Which of 14 crystals that contain titanium has a mean nearest-neighbour distance of 2.19 Å, within 0.03 Å? I calculated the mean nearest-neighbour distance with PBE in VASP 6.6.1, one candidate at a time. Each candidate's mean atomic mass was available before the search:

\begin{tabular}{lrr}
\hline
candidate & structure & mean atomic mass (u) \\
\hline
TiZnPd2 & P4/mmm & 81.52 \\
ZrTi3O8 & P1 & 30.23 \\
Ti3NbB4 & Pm & 34.97 \\
Ti3SiGe2 & P6\_3/mmc & 52.82 \\
Ba3HfTi2O9 & P-3m1 & 55.35 \\
TiIr2WO8 & Pm & 62.01 \\
TiNbC & P3m1 & 50.93 \\
Ca2TiNbO6 & P4/mmm & 31.69 \\
TiNbW2O8 & Pmmm & 53.04 \\
TiNb2Mo5 & Cm & 89.18 \\
MgTi2O5 & Cmcm & 25.00 \\
ZrTiGe2O6 & R3m & 38.03 \\
Y2TiO5 & Cmcm & 38.21 \\
KTi2BiO6 & Amm2 & 43.98 \\
\hline
\end{tabular}

Earlier results for crystals that contain titanium show that those with a higher mean atomic mass mostly have a larger mean nearest-neighbour distance, and I used this to guide my choice.

I began with KTi2BiO6 and got 2.00 Å. The value is too low, so the next candidate has a higher mean atomic mass: Ba3HfTi2O9, at 55.35 u, giving 2.18 Å. With this, the search is over: this crystal is the one I was after.